We search 9 crystals that contain lithium for one with a formation energy of -1.123 eV/atom within 0.030 eV/atom, calculating formation energy with PBE in ABINIT for one candidate at a time. For each candidate, the volume per atom is available from earlier calculations and is given in the table below.

\begin{tabular}{lrr}
\hline
candidate & structure & volume per atom (Å³) \\
\hline
KLi6BiO6 & R-3m & 11.1 \\
LiZr2PO6 & P4/mmm & 13.8 \\
Li4H3IO3 & P2\_1/m & 13.9 \\
Li4H3ClO3 & P2\_1/m & 11.6 \\
BaLiP & P-6m2 & 25.4 \\
LiGaO2 & P4/mmm & 8.6 \\
BaLiBi & P-6m2 & 34.0 \\
NaLi6BiO6 & R-3m & 10.9 \\
KLiPdBr4 & Pmmm & 31.2 \\
\hline
\end{tabular}

Previous results for crystals that contain lithium establish a tendency for the formation energy to be higher where the volume per atom is larger. The search makes use of this. The first candidate, LiZr2PO6, gives a formation energy of -1.861 eV/atom. The result is too low. Next is a crystal with a larger volume per atom: KLiPdBr4, with 31.2 Å³. It gives -1.112 eV/atom. This crystal is therefore identified as the one sought, and no further candidates are examined.